Search over biaxial strain in the (001) plane for Ba2SnPbO6 (Fm-3m). Target mean nearest-neighbour distance: 2.250 Å within 0.002 Å. Each run is a PET-MAD-S 1.6+D3(BJ) calculation in UPET. Calculations can be done for -2, -1, 0, +1 and +2 % and for no other settings.

First setting 0 %. The value comes out as 2.244 Å. The value so far is too low. It is known that stretching a crystal usually moves its atoms apart. So the next setting is +2 %. It gives 2.254 Å. A straight line through the last two runs reaches the target at about +1.2 %. The nearest available setting is +1 %. It gives 2.249 Å. This lies within the tolerance. The search ends.